**Identification among crystals of two elements of a crystal with a given Debye temperature**

From a set of 12 crystals of two elements, a crystal with a Debye temperature of 526.37 K (tolerance 10.00 K) is sought. The calculations are carried out with HSE06 in the unnamed code, for one candidate at a time.

The mean nearest-neighbour distance of each candidate is known from earlier calculations and is listed below.

| candidate | mean nearest-neighbour distance (Å) |
|---|---|
| In2Rh (P4/mmm) | 2.739 |
| CoMo2 (I4/mcm) | 2.473 |
| CoGe2 (I4/mmm) | 2.500 |
| AlN (zinc blende) | 1.890 |
| ScN (zinc blende) | 2.106 |
| TaCu2 (P6/mmm) | 2.512 |
| Al2Co (antifluorite) | 2.421 |
| SiO2 (I-42d) | 1.610 |
| IrGe (Pnma) | 2.474 |
| Cd2Si (antifluorite) | 2.789 |
| Cu7Ge (Fm-3m) | 2.592 |
| CoSn (P6/mmm) | 2.570 |

The search is guided by earlier results for crystals of two elements: in these, a larger mean nearest-neighbour distance is mostly accompanied by a lower Debye temperature.

CoGe2 is taken as the starting candidate, and its Debye temperature is found to be 318.17 K.

With the value too low, ScN is chosen next for its smaller mean nearest-neighbour distance of 2.106 Å. The calculation returns 529.87 K.

This crystal therefore meets the target of 526.37 K within the tolerance and is the one sought.